A search over crystals that contain bismuth for a chosen value of band gap

To find a band gap of 0.73 eV, within 0.08 eV, among 13 crystals that contain bismuth, we calculate the band gap of single candidates in turn, with r2SCAN+rVV10 in VASP. The atomic positions and cell shapes come from an earlier relaxation with PBE.

Before any calculation, we already know the mean atomic mass of each candidate, as listed below.

```
candidate    structure  mean atomic mass (u)
Ba2BiSbO6        Fm-3m                 70.14
Li2NbBiO6          R32                 41.18
YBi          rock salt                148.94
ScBiO3             R3m                 60.39
Mn2Bi2Se2O3     I4/mmm                 81.53
NaLuBiI         P4/mmm                133.46
Mn2BiCl          P-6m2                 88.58
KSn2BiO6          Amm2                 58.15
Ca4Au2PbBi        R-3m                121.30
RuBiO3             R3c                 71.61
InGeBiTe4        I-4m2                129.55
TaPb2BiS6         C2/m                 99.67
SnPbBiSb           R3m                164.16
```

Among crystals that contain bismuth, a higher mean atomic mass has mostly gone together with a smaller band gap in earlier results, and this guides our choice.

Starting with InGeBiTe4, we obtain 0.00 eV.

We fall short of the target, so the next candidate is TaPb2BiS6, with a lower mean atomic mass of 99.67 u. Its result is 0.69 eV.

That is close enough to the target of 0.73 eV, so this crystal is our answer.